At which strain along [001] under uniaxial stress does the volume per atom of Ti3PtSi4 (Pm) come to 14.33 Å³, within 0.01 Å³? Calculations with PBEsol in GPAW are used to answer this. Runs can be performed at -4.5, -3, -1.5 and 0 %, and at no other setting.

The search starts at 0 %, with a result of 14.53 Å³.
It is known that stretching a crystal usually gives it more volume. As the value was too high, the search moved to -3 %, and the result was 14.39 Å³.
Linear estimation from the last two runs places the target near -4.3 %. The closest available setting, -4.5 %, gives 14.33 Å³.
This lies within the tolerance of the target value, and the search ends here.

The following table summarizes every run described in the text, in the sequence in which it was performed.

\begin{tabular}{lr}
\hline
strain (\%) & volume per atom (Å³) \\
\hline
0 & 14.53 \\
-3 & 14.39 \\
-4.5 & 14.33 \\
\hline
\end{tabular}